Searching crystals that contain oxygen for a set density

Of 10 crystals that contain oxygen, we looked for one with a density of 2.97 g/cm³ to within 0.10 g/cm³, calculating the density with CHGNet 0.3.0 in the chgnet package for one candidate at a time. For guidance, the mean atomic mass was already available for every candidate, as listed.

<table>
<tr><th>candidate</th><th>mean atomic mass (u)</th></tr>
<tr><td>Ba2ZrO4 (I4/mmm)</td><td>61.41</td></tr>
<tr><td>Sr2HfTiO6 (P4/mmm)</td><td>49.76</td></tr>
<tr><td>LaY3O6 (R3)</td><td>50.16</td></tr>
<tr><td>HfO2 (rutile)</td><td>70.16</td></tr>
<tr><td>Y2TaN3O (Immm)</td><td>59.54</td></tr>
<tr><td>Y3AlO6 (R3)</td><td>38.97</td></tr>
<tr><td>Ti3GeS4O (P-6m2)</td><td>40.05</td></tr>
<tr><td>Ti3SiO8 (C2/m)</td><td>24.97</td></tr>
<tr><td>LiFeP2O7 (P2_1)</td><td>21.52</td></tr>
<tr><td>La2SO6 (C2/c)</td><td>45.10</td></tr>
</table>

Among crystals that contain oxygen, earlier results had shown that the density was mostly higher where the mean atomic mass was higher. We used this to pick candidates.

First, Ba2ZrO4 was calculated and gave 5.80 g/cm³. To bring the value down, we picked Y3AlO6, with a lower mean atomic mass of 38.97 u, and obtained 5.01 g/cm³. Since the result was too high, we chose LiFeP2O7, with a lower mean atomic mass of 21.52 u. It gave 2.91 g/cm³. This was the crystal being looked for, and the search ended there.